## Finding the biaxial strain in the (001) plane that gives PbTe (rock salt) a chosen volume per atom

Using PBEsol in VASP 6.6.1, we look for the biaxial strain in the (001) plane at which PbTe (rock salt) has a volume per atom of 34.43 Å³, give or take 0.07 Å³. The workflow can run calculations only at 0, +0.75, +1.5 and +2.25 %.

Our first setting is +0.75 %. The result is 33.91 Å³. So far the result is too low, and stretching a crystal usually gives it more volume. The search therefore moves to +2.25 %, on the side that corrects this, and obtains 34.89 Å³. A linear estimate based on the last two runs points to about +1.55 %. At +1.5 %, the closest setting available, we obtain 34.40 Å³. This meets the target within the tolerance, and the search is complete after three runs.